Calculations with r2SCAN+D3(BJ), run in VASP, can tell us at which pressure the mean nearest-neighbour distance of Al2SbP (P4/mmm) comes to 2.6632 Å, within a tolerance of 0.0020 Å. Only the following settings can be computed: 0, 1.5, 3 and 6 GPa.

The first run, at 0 GPa, gives 2.6779 Å. With the current result too high, physics offers a clear hint: pressure usually brings the atoms closer together. Following that hint, the search moves to 3 GPa, which gives 2.6521 Å. Following a straight line through the latest two runs leads to roughly 1.7 GPa. At 1.5 GPa, the closest setting, the value is 2.6645 Å. The target of 2.6632 Å has now been reached closely enough, and the search finishes after three runs.